At what shear strain between [110] and [001] does Pt (fcc) attain a mean nearest-neighbour distance of 2.7554 Å, to within 0.0020 Å? Calculations with PBEsol in Quantum ESPRESSO are used to answer this. Within this study, a crystal can be evaluated at 0, +1.2, +2.4 and +3.6 % only.

The initial setting is +2.4 %. This gives 2.7432 Å.

The value is too low. Since one run alone does not indicate the direction, a further calculation is performed at +1.2 %. It yields 2.7549 Å.

The target of 2.7554 Å is thereby met within the tolerance, and the search stops here.